The aim is to find the biaxial strain in the (001) plane at which the band gap of Si3Ge2SnN8 (Pm) reaches 2.27 eV, within 0.02 eV. This is determined by calculations with LDA in GPAW. The crystal structures used in these calculations had previously been relaxed with PBEsol. Runs can be carried out at 0, +1.2, +2.4 and +3.6 % only.

The first run, at 0 %, gives 2.55 eV. With the first run placed at the limit of the range and its value above the target, the choice of direction is fixed. The workflow proceeds to +2.4 %, for which the result is 2.26 eV. As this lies within the tolerance, the search terminates here. By interpolation between the runs, exactly 2.27 eV corresponds to a setting of approximately +2.32 %.